Selecting from crystals of three elements by minimum direct gap

Using HISS in the unnamed code, we calculate the minimum direct gap of 9 crystals of three elements one at a time until we find one that reaches 4.2 eV within 0.2 eV. Before these calculations were made, the crystal structures had been relaxed with a different method, HSE06. We already know the mean atomic mass of all the candidates, and it is given in the following table.

| candidate | mean atomic mass (u) |
|---|---|
| PbTiO3 (P4mm) | 60.61 |
| SrZrO3 (Imma) | 45.37 |
| Cd5S4O (I-4m2) | 70.63 |
| SrGeF6 (Fm-3m) | 34.28 |
| Bi2SO2 (Pnnm) | 96.40 |
| BaMoO4 (I4_1/a) | 49.55 |
| ScVO4 (I4_1/a) | 26.65 |
| Ga2GeTe (I-42d) | 84.92 |
| PbZrO3 (Imma) | 69.28 |

Earlier results for crystals of three elements show that those with a higher mean atomic mass mostly have a smaller minimum direct gap, and this guides our choice among the candidates.

The first candidate is Cd5S4O, and the calculation gives a minimum direct gap of 2.2 eV. As the last result is too low, we pick BaMoO4, whose mean atomic mass of 49.55 u is lower, and find 6.5 eV. If we draw a straight line through the last two results, the target falls at a mean atomic mass of roughly 60.83 u. The closest remaining candidate is PbTiO3, at 60.61 u, which yields 4.5 eV. The straight line through the two most recent results reaches the target at a mean atomic mass of about 62.27 u. Choosing the nearest remaining crystal, PbZrO3 with 69.28 u, we find 3.8 eV. At this point the search can go no further. The rule we have followed, together with what the calculations have shown, puts the mean atomic mass of the wanted crystal somewhere between 60.61 u and 69.28 u, yet none of the remaining candidates lies there. Of everything computed in the four runs, the value for PbTiO3 came closest, at 4.5 eV.